The exercise asked at which biaxial strain in the (0001) plane the minimum direct gap of MgCdTe2 (P3m1) reached 1.281 eV, within 0.006 eV. Calculations with PBEsol in GPAW 26.7.0 were used to answer it. Runs could be carried out only at -1.6, -0.8, 0, +0.8 and +1.6 %, so the search was restricted to these settings.

A first run was made at 0 %. It gave 1.306 eV. As the first value was too high and its trend unknown, a second run was made at +1.6 %, which gave 1.201 eV.

The runs at 0 % and +1.6 % fell on either side of the target. A run at +0.8 %, between them, gave 1.280 eV. The value was within the tolerance of the target, which ended the search. Interpolating between the runs, exactly 1.281 eV would have been reached at about +0.769 %.

The following table summarises the runs in the order in which they were done.

| strain (%) | minimum direct gap (eV) |
|---|---|
| 0 | 1.306 |
| 1.6 | 1.201 |
| 0.8 | 1.280 |